Calculations with PBE in VASP 6.6.1 are run on 8 crystals of space group I4/mcm in turn. The aim is a volume per atom of 10.9 Å³. The tolerance is 0.7 Å³.

The following table lists the mean atomic mass of the candidates, which is already known.

```
candidate   mean atomic mass (u)
SrNi4Sn2                   79.97
V5GaC2                     43.56
Fe4RuSiB2                  46.77
MnSn2                      97.45
Nd4HoMn2Sb                121.69
GaTlTe2                   132.33
CaNi4Sn2                   73.18
BaNi4Sn2                   87.07
```

Among crystals of space group I4/mcm, a higher mean atomic mass mostly goes with a larger volume per atom. The search uses this to choose the next candidate.

The first calculation is for BaNi4Sn2. The volume per atom is 18.0 Å³. The value is too high. Fe4RuSiB2 is calculated next, because its mean atomic mass of 46.77 u is lower. The result is 10.2 Å³. This crystal meets the tolerance. The search among candidates is complete.